### Using the biaxial strain in the (100) plane to reach a target density for Ti2VC3 (Immm)

In this example, the question is at which biaxial strain in the (100) plane the density of Ti2VC3 (Immm) reaches 5.34 g/cm³, within 0.01 g/cm³. To answer it, we run calculations with PET-OMAD-S in UPET. Keep in mind that runs can only be done at the following settings: -1, -0.5, 0, +0.5 and +1 %.

Starting at +0.5 %, the result is 5.30 g/cm³.

So far the value is too low. Since stretching a crystal usually lowers its density, the next setting should lie on the side this points to, so we try −0.5 %. It gives 5.38 g/cm³.

Using a straight line through the two latest results, the estimate is about 0.00 %. The closest setting we can use is 0 %, and it yields 5.34 g/cm³.

Since this lies within the tolerance, no further runs are needed.

All of the runs discussed so far are collected in the following table, from first to last.

| strain (%) | density (g/cm³) |
|---|---|
| 0.5 | 5.30 |
| −0.5 | 5.38 |
| 0 | 5.34 |